Among 8 films that contain aluminium, one is wanted with an ionisation energy of 4.36 eV, give or take 0.04 eV. The ionisation energy comes from r2SCAN+D4 calculations in VASP, run for one candidate at a time. Each crystal structure had first been relaxed with r2SCAN, and these calculations build on that. Earlier calculations already give the band gap for every candidate, as listed here.

| candidate | crystal structure | film | band gap (eV) |
|---|---|---|---|
| AlIn2SbP2(010) | Imm2 | 8.6 Å | 0.9 |
| AlGa2As3(010) | Imm2 | 12.1 Å | 1.2 |
| Al2InSb3(100) | I-4m2 | 4.4 Å | 1.5 |
| AlGaInN3(100) | P2_1 | 9.8 Å | 1.7 |
| AlGa2P3(100) | C2 | 17.3 Å | 1.4 |
| Al5As3P2(100) | I-4m2 | 7.9 Å | 1.5 |
| Al2GaBi3(010) | Imm2 | 20.2 Å | 0.2 |
| Al5GaN6(10-10) | P31m | 14.1 Å | 3.5 |

Among films that contain aluminium, a larger band gap has mostly gone with a higher ionisation energy in earlier results. That is a useful guide for picking the next candidate. Starting with AlGaInN3(100), the calculation gives 5.54 eV. To bring the value down, a crystal with a smaller band gap is needed. Al2GaBi3(010), with a band gap of 0.2 eV, gives 4.35 eV. The result falls within the tolerance, so this crystal is the answer and no more candidates need checking.